The task is to find a strain along [0001] under uniaxial stress for SiGe3 (P-6m2). At that strain along [0001] under uniaxial stress, the minimum direct gap should be 1.065 eV, within 0.010 eV. Calculations with HSE06 in PySCF 2.15.1 answer this. A separate method was used for the structures. They were relaxed with PBEsol first. The settings at which a calculation may be performed are restricted to -1, 0, +1 and +2 %.

A first calculation at 0 % gives 0.905 eV.

The value is too low. With one run, the direction is open. A second run at +1 % yields 0.984 eV.

A straight line through the last two runs reaches the target at about +2.0 %. The nearest available setting is +2 %. It gives 1.064 eV.

The value is close enough to the target. No further runs are needed.